Which of 12 crystals that contain selenium has a Young's modulus of 128 GPa, within 3 GPa? To find out, the Young's modulus is calculated with PET-OMat-S in UPET 0.3.1, one candidate at a time. From earlier calculations, the volume per atom of each candidate is already known:

```
candidate,structure,volume per atom (Å³)
TiCrSe2,P-3m1,17.94
Nb2Se8I,I422,28.66
Zn2BeSe2S,P3m1,20.48
Co2GeSeS2,P2_1,14.66
CdPb2Te2Se,I4/mmm,32.38
FeCo8Se4S4,I4/mmm,15.11
NaAgSe,Pnma,21.98
Mg3Zn2Cd3Se8,Pm,27.15
Zn8Te3SeS4,P3m1,24.04
MgCd2Se2S,Cmc2_1,27.50
ZnCuAgSnSe4,C2,25.49
Ni2SeS,P-6m2,14.40
```

A pattern from earlier results for crystals that contain selenium helps here: those whose volume per atom is larger mostly have a Young's modulus that is lower.

Calculated first, Nb2Se8I yields a Young's modulus of 15 GPa.

The result lies below the target. We move to a crystal with a smaller volume per atom, Co2GeSeS2 (14.66 Å³), and get 207 GPa.

A straight-line estimate from the last two runs calls for a volume per atom of around 20.42 Å³. Next comes Zn2BeSe2S, the nearest remaining candidate at 20.48 Å³, which gives 82 GPa.

A linear estimate from the last two results points to a volume per atom near 18.34 Å³. The closest remaining candidate is TiCrSe2, with 17.94 Å³, and its result is 114 GPa.

The last two results, taken along a straight line, suggest a volume per atom of about 16.83 Å³. Among the remaining candidates, FeCo8Se4S4 with 15.11 Å³ lies closest. Its result is 126 GPa.

FeCo8Se4S4 meets the target with 126 GPa, after five runs.